Among 10 crystals that contain lead, I looked for one with an elastic constant C11 of 373 GPa, give or take 9 GPa. Each candidate was calculated separately with LDA in the unnamed plane-wave code.

Earlier calculations give the following formation energy for the candidates:

| candidate | structure | formation energy (eV/atom) |
|---|---|---|
| TiRuPb2O6 | P4/mmm | -1.949 |
| CaSn2PbO6 | P4/mmm | -2.027 |
| TaPbS2 | P6_3/mmc | -1.041 |
| PbZrO3 | cubic perovskite | -2.715 |
| Si2Pb3C | I-4m2 | 0.912 |
| CaTi2PbO6 | P4/mmm | -3.044 |
| PbS | rock salt | -0.622 |
| MoPb2 | P6_222 | 0.644 |
| SrSn2PbO6 | P4/mmm | -2.090 |
| Ag2GePbO4 | P-3m1 | -0.790 |

What helps here is that, in earlier results for crystals that contain lead, a higher formation energy has mostly come with a lower elastic constant C11. So the formation energy can guide which one to check.

The first calculation is for TiRuPb2O6. It gives 319 GPa. Too low. Moving to a lower formation energy, the next candidate is PbZrO3 (-2.715 eV/atom), which gives 352 GPa. Since the result is below the target, I picked a crystal with a lower formation energy, CaTi2PbO6 with -3.044 eV/atom, and got 372 GPa. This crystal fits 373 GPa, which means the search is over after three runs.